You wanted to know what share of Nb replaced by Ti brings the lattice parameter c of Nb2CN (R-3m) to 15.509 Å, give or take 0.004 Å. I ran PET-MAD-S 1.6 calculations in UPET to find out. We can run at 0, 7.14, 12.5 and 25 %, but not at anything in between or beyond those.

A first calculation at 12.5 % came out at 15.543 Å.
Since the result is above the target and one run says nothing about the direction, I ran a second calculation at 0 %, which came to 15.583 Å.
A linear estimate from the last two points puts the target at roughly 23.1 %, so the next run was at 25 %, the closest available setting, giving 15.509 Å.
That falls within the tolerance, so no further runs were needed.